The question was at which pressure Sr2ZrHfO6 (P4/mmm) would have a density of 6.543 g/cm³, to within 0.030 g/cm³. Calculations with PET-OMat-S+D3(BJ) in UPET 0.3.1 were used to answer it. Because runs were possible at 0, 5, 10 and 20 GPa only, the search was restricted to this set of settings.

I started at 0 GPa, which gave 6.361 g/cm³. At this point the value was too low. From physics, pressure raises the density. Following this, 10 GPa was run next and gave 6.718 g/cm³.

A straight line through the last two runs reached the target at about 5.1 GPa. The nearest available setting was 5 GPa, which gave 6.547 g/cm³. As this was close enough to 6.543 g/cm³, the search was finished.